For KFe2BiAs (I4mm), the maximum atomic spin moment should reach 1.905 μB, within 0.004 μB. The biaxial strain in the (100) plane needed is found with PBEsol in VASP. Calculations are available only at 0, +0.75, +1.5 and +2.25 %.

The first result, at 0 %, is 1.864 μB. Too low at the end of the range: the first run leaves only one side to search. Running +1.5 % next gives 1.937 μB. Through the last two results, a straight line meets the target at about +0.84 %, so the next run is at +0.75 %. It gives 1.906 μB. That is close enough to 1.905 μB. The search needed three runs in all.